We seek a crystal with an ionisation energy of 5.954 eV, within 0.050 eV, among 10 sheets that contain cobalt. Each candidate is calculated in turn with rev-vdW-DF2, using VASP 6.6.1. The mean nearest-neighbour distance of every candidate is known from earlier calculations. The following table collects these values.

<table>
<tr><th>candidate</th><th>form</th><th>mean nearest-neighbour distance (Å)</th></tr>
<tr><td>CoNiBr4</td><td>single layer</td><td>2.54</td></tr>
<tr><td>CoIrCl6</td><td>2 layers</td><td>2.27</td></tr>
<tr><td>CoAs2PCl2</td><td>single layer</td><td>2.23</td></tr>
<tr><td>CoCl2</td><td>parallel, Cl over Cl</td><td>2.41</td></tr>
<tr><td>CrCoS2Br2</td><td>2 layers</td><td>2.35</td></tr>
<tr><td>CoSbS3</td><td>single layer</td><td>2.32</td></tr>
<tr><td>CoPS3</td><td>2 layers</td><td>2.16</td></tr>
<tr><td>CoBr2</td><td>parallel, Br over Br</td><td>2.57</td></tr>
<tr><td>CdCoCl4</td><td>single layer</td><td>2.48</td></tr>
<tr><td>FeCoP2S6</td><td>single layer</td><td>2.11</td></tr>
</table>

Among sheets that contain cobalt, the mean nearest-neighbour distance and the ionisation energy mostly rise together, according to earlier results. The search uses this relation.

For the first candidate, CoBr2, the ionisation energy is 6.040 eV. The target lies below this value. The next crystal should have a smaller mean nearest-neighbour distance, and CoNiBr4, at 2.54 Å, is chosen. Its result is 5.968 eV. It meets the target of 5.954 eV within the tolerance. The search ends after two runs.